Which biaxial strain in the (0001) plane puts the density of Zn2SeS (P3m1) at 4.93 g/cm³, within 0.01 g/cm³? Calculations with Stillinger-Weber in LAMMPS settle it. Runs are only available at -4.5, -3, -1.5 and 0 %.

At 0 % the result is 4.68 g/cm³.

The value is too low, and since stretching a crystal usually lowers its density, the next run uses -1.5 %. It gives 4.77 g/cm³.

Drawing a straight line through the last two results gives about -4.2 %. At -4.5 %, the closest setting, the result is 4.93 g/cm³.

This is within the tolerance, and the search is done.